Our goal is a crystal with a band gap of 0.486 eV, within 0.040 eV, chosen from 10 crystals that contain gallium. The calculations use PBE+D3(BJ) in Quantum ESPRESSO 7.5, and we run them for one candidate at a time. The atomic positions and cell shapes come from an earlier relaxation with PBE. To guide the search, we can use the mean atomic mass, which is known for all candidates. Here it is:

| candidate | mean atomic mass (u) |
|---|---|
| Al2Ga3As3P2 (R3m) | 55 |
| GaInAsP (R3m) | 73 |
| Ga3As2P (P3m1) | 65 |
| SrGa2In2 (Imm2) | 91 |
| GaInSbAs (Cm) | 95 |
| AlGaBi2 (P-4m2) | 129 |
| Ga2InN3 (Cm) | 49 |
| GaBP2 (R3m) | 36 |
| AlGa2InSb4 (R3m) | 96 |
| Al2GaN3 (Immm) | 28 |

When we choose among the candidates, a pattern from earlier results helps. In crystals that contain gallium, those with a higher mean atomic mass mostly have a smaller band gap.

First we take AlGa2InSb4, for which the band gap is 0.000 eV.

Too low. So the next pick has a lower mean atomic mass. GaInAsP, with 73 u, gives 0.153 eV.

Too low, so next comes Ga3As2P with a lower mean atomic mass of 65 u, giving 0.503 eV.

We can stop here: this crystal meets the target of 0.486 eV.